# Finding a crystal with a wanted elastic constant C11 among elemental crystals

There are 10 elemental crystals to choose from, and the one wanted has an elastic constant C11 of 751 GPa, to within 30 GPa. Its elastic constant C11 is found by calculations with MACE-MPA-0 in MACE 0.3.16, done for one candidate after another.

From previous calculations, the mean nearest-neighbour distance is known for all of the candidates. These values are collected in the table.

```json
[
  {"candidate": "La", "structure": "fcc", "mean nearest-neighbour distance (Å)": 3.73},
  {"candidate": "Ni", "structure": "hcp", "mean nearest-neighbour distance (Å)": 2.49},
  {"candidate": "Ir", "structure": "fcc", "mean nearest-neighbour distance (Å)": 2.73},
  {"candidate": "Zn", "structure": "fcc", "mean nearest-neighbour distance (Å)": 2.77},
  {"candidate": "C", "structure": "diamond", "mean nearest-neighbour distance (Å)": 1.55},
  {"candidate": "Si", "structure": "diamond", "mean nearest-neighbour distance (Å)": 2.37},
  {"candidate": "Fe", "structure": "fcc", "mean nearest-neighbour distance (Å)": 2.44},
  {"candidate": "Zr", "structure": "fcc", "mean nearest-neighbour distance (Å)": 3.21},
  {"candidate": "Te", "structure": "Pm-3m", "mean nearest-neighbour distance (Å)": 3.20},
  {"candidate": "Ag", "structure": "fcc", "mean nearest-neighbour distance (Å)": 2.94}
]
```

Among elemental crystals, the elastic constant C11 has mostly been found to decrease as the mean nearest-neighbour distance becomes larger in earlier results, so this helped decide which candidate to try next.

For the first candidate, Zn, the calculated elastic constant C11 is 93 GPa.

The result lies below the target, so C is tried next, as its mean nearest-neighbour distance is smaller (1.55 Å). It gives 738 GPa.

With this value inside the tolerance, this crystal is the one that was looked for.